On the pressure at which Ta3Nb4N7 (C2/m) attains a set density

Sought: the pressure at which the density of Ta3Nb4N7 (C2/m) reaches 11.670 g/cm³, within 0.010 g/cm³. This is answered by calculations with LDA in SIESTA 5.4.2. The available settings are limited to 0, 1.5, 3 and 6 GPa.

The search begins at 1.5 GPa, which gives 11.617 g/cm³. So far the result is too low. It is known that pressure raises the density. The next setting was therefore 6 GPa, which gave 11.761 g/cm³. The last two runs, joined by a straight line, point to about 3.2 GPa. At 3 GPa, the nearest available, 11.665 g/cm³ is obtained. This is within the tolerance of the target, and the search ends.

All runs described above are listed below in the order in which they were made.

```
pressure (GPa),density (g/cm³)
1.5,11.617
6,11.761
3,11.665
```